## Which biaxial strain in the (110) plane brings Mg2NF (I4_1/amd) to the target minimum direct gap?

At which biaxial strain in the (110) plane does the minimum direct gap of Mg2NF (I4_1/amd) come to 2.16 eV, within 0.01 eV? We answer this with WC calculations in FLEUR MaX-R8.1. We took structures that had already been relaxed with PBEsol. Calculations are only available at the following settings: -2, -1, 0, +1 and +2 %.

We start at 0 %, which gives 2.29 eV. Too high so far. Since one run gives no direction, we add a run at +1 % and get 2.23 eV. Drawing a straight line through the last two results puts the target at about +2.2 %. We run at +2 %, the closest setting available, and get 2.16 eV. This is close enough to the target of 2.16 eV, and the search ends after three runs.